Screening sheets that contain sulfur for a target minimum direct gap

Aim: find which of 12 sheets that contain sulfur has a minimum direct gap of 0.867 eV, within 0.050 eV. The minimum direct gap is calculated with r2SCAN+rVV10 in VASP, one candidate at a time. Earlier calculations give the mean nearest-neighbour distance of each candidate. The table lists them.

```
candidate                 form  mean nearest-neighbour distance (Å)
W2Te3S                2 layers                               2.5628
ZrS2              single layer                               2.5666
BiSbTe2S              2 layers                               2.9728
SnSeS                 5 layers                               2.6269
PtSnSe2S2             3 layers                               2.4682
ZrSeS      parallel, S over Zr                               2.6083
Bi2Se2S               2 layers                               2.8715
GeSb2Te3S         single layer                               2.8948
Hf2TiS6               2 layers                               2.4645
Bi2S3                 2 layers                               2.7756
Sn2SeS3               2 layers                               2.5915
SnPS3             single layer                               2.1987
```

The choice uses a trend seen before in sheets that contain sulfur. Crystals of this kind with a larger mean nearest-neighbour distance mostly have a smaller minimum direct gap. Start with Sn2SeS3. The run gives 1.393 eV. The result is too high. Next is a crystal with a larger mean nearest-neighbour distance: Bi2Se2S, with 2.8715 Å. It gives 0.858 eV. This is the crystal we were looking for. No further candidate is needed.